The question is which of 12 crystals of four elements reaches a minimum direct gap of 7.739 eV, give or take 0.200 eV. Each candidate gets its own HISS calculation in the unnamed code. For each candidate, the mean nearest-neighbour distance is already known from earlier calculations, as shown in the table.

```
candidate    structure  mean nearest-neighbour distance (Å)
Sc2Ga2InN5        C2/m                                 2.13
Cu2ZnSnSe4         I-4                                 2.45
Zr2SiGeO8        I-4m2                                 1.75
Ca6SiGeO2       P4/mmm                                 2.54
Zn2SiSnO6           R3                                 1.85
AlGaIn2Se4       I-42m                                 2.59
Al2Cu2SeS3          C2                                 2.29
MgBeSi2As4         I-4                                 2.35
Al2GaIn2As5        R3m                                 2.48
Ga2Cu2Se3S          C2                                 2.34
NaZn2AlTe4       I-42m                                 2.67
Al2GaIn2N5         R3m                                 1.93
```

Looking at earlier results for crystals of four elements, we see that a larger mean nearest-neighbour distance usually comes with a smaller minimum direct gap. That tells us where to look. The first candidate is NaZn2AlTe4, which gives 2.490 eV. Since the result is below the target, we pick Zn2SiSnO6 with its smaller mean nearest-neighbour distance of 1.85 Å. That gives 5.481 eV. Too low. Next is Zr2SiGeO8, whose mean nearest-neighbour distance is smaller at 1.75 Å, and it gives 7.832 eV. That matches the target of 7.739 eV within the tolerance, so this crystal is the one we wanted.